At which strain along [11-20] under uniaxial stress does the volume per atom of PtSn (NiAs type) reach 20.88 Å³, within 0.01 Å³? We answer this with MACE-MPA-0 calculations in MACE 0.3.16. The available settings are -3, -2, -1 and 0 %, and no others can be used for a run.

The starting run at -2 % comes out at 20.83 Å³. The value so far is too low. Since stretching a crystal usually gives it more volume, the next run uses -1 %, which gives 20.88 Å³. This matches the target of 20.88 Å³ within the tolerance, so the search stops after two runs.